### Screening crystals that contain aluminium by minimum direct gap

We want a crystal with a minimum direct gap of 0.9 eV, within 0.1 eV, from a list of 9 crystals that contain aluminium. Method: AM05, program: Elk, one candidate per run. The structures used here were relaxed with r2SCAN first.

Known mean atomic mass values for the candidates:

| candidate | structure | mean atomic mass (u) |
|---|---|---|
| Mg2AlAgSe4 | I-42m | 62.42 |
| AlGa2Sb3 | I-4m2 | 88.62 |
| AlInAsP | P3m1 | 61.92 |
| AlAgTe2 | P-4m2 | 97.51 |
| GaAlSb2 | P3m1 | 85.06 |
| AlGa2As3 | I-4m2 | 65.20 |
| ScAl2InN4 | P2/m | 33.72 |
| AlP | P4_2/mnm | 28.98 |
| AlAs | zinc blende | 50.95 |

Among crystals that contain aluminium, a higher mean atomic mass mostly goes with a smaller minimum direct gap in earlier results. We use that to guide the choice.

We started with AlAgTe2. Its minimum direct gap comes out at 0.6 eV. Below target. Next is AlGa2Sb3, with a lower mean atomic mass (88.62 u). Result: 0.4 eV. The result for AlGa2Sb3 goes against the guide, so there is more at play than mean atomic mass. We keep going. To bring the value up, AlGa2As3 is chosen for its lower mean atomic mass of 65.20 u. It yields 0.9 eV. That matches 0.9 eV within the tolerance, so this is our crystal.